Target: a minimum direct gap of 4.558 eV ± 0.007 eV for HfO2 (Pca2_1). Setting varied: strain along [010] under uniaxial stress. Method: rev-vdW-DF2, run in CP2K. The accessible settings are limited to -1.6, -0.8, 0, +0.8 and +1.6 %.

The search starts at 0 %, which gives 4.598 eV. The result exceeds the target. A second run, at −1.6 %, shows the direction and gives 4.539 eV. By a straight line through the last two points, the target lies at about −1.08 %. −0.8 % is nearest and gives 4.572 eV. Neither −1.6 % nor −0.8 %, which are neighbours, gives a result within the tolerance of the target, although 4.558 eV lies between their results. The best is −0.8 % at 4.572 eV. Interpolating linearly gives about −1.14 % for the target.